Screening lead vacancies for a target defect formation energy

This example shows how to search 12 lead vacancies for a defect formation energy of 5.10 eV, to within 0.10 eV, by calculating the defect formation energy of one candidate at a time with PET-OMAD-S in UPET 0.3.1.

Earlier calculations provide the following values of the outward shift of the neighbours for the candidates.

```
candidate	crystal structure	defect	mean outward shift of neighbours (Å)
SnPb3Se4	Pm-3m	Pb vacancy, cell of 31 atoms	-0.004
SnPb6Se7	I4/mmm	Pb vacancy (site 2 of 3), cell of 27 atoms	0.018
WMoPb2O8	I-4	Pb vacancy (site 2 of 2), cell of 23 atoms	0.252
CdPb5Te6	C2/m	Pb vacancy (site 1 of 3), cell of 23 atoms	-0.054
PdPb2	I4/mcm	Pb vacancy, cell of 23 atoms	-0.033
Ge7Pb	P3m1	Pb vacancy, cell of 31 atoms	-0.673
Sn2PbTe2Se	P3m1	Pb vacancy, cell of 23 atoms	0.113
Pb3TeSe2	Immm	Pb vacancy (site 2 of 2), cell of 29 atoms	-0.007
Sn2Pb3S5	C2/m	Pb vacancy (site 2 of 2), cell of 29 atoms	0.105
TiSnPb2O6	P4mm	Pb vacancy, cell of 39 atoms	0.120
SnPb2SeS2	P3m1	Pb vacancy (next to 3 S and 3 Se), cell of 23 atoms	0.174
Li2InPb	P4/mmm	Pb vacancy, cell of 31 atoms	-0.065
```

Among lead vacancies, a larger outward shift of the neighbours has mostly gone with a higher defect formation energy in earlier results, and this helps us decide what to try next. Our first calculation is for the Pb vacancy in SnPb3Se4, and it gives 1.53 eV. That falls short of the target, so we choose a candidate with a larger outward shift of the neighbours, namely the Pb vacancy in WMoPb2O8 at 0.252 Å. The calculation gives 5.10 eV. That falls within the tolerance, so the search among the crystals is complete.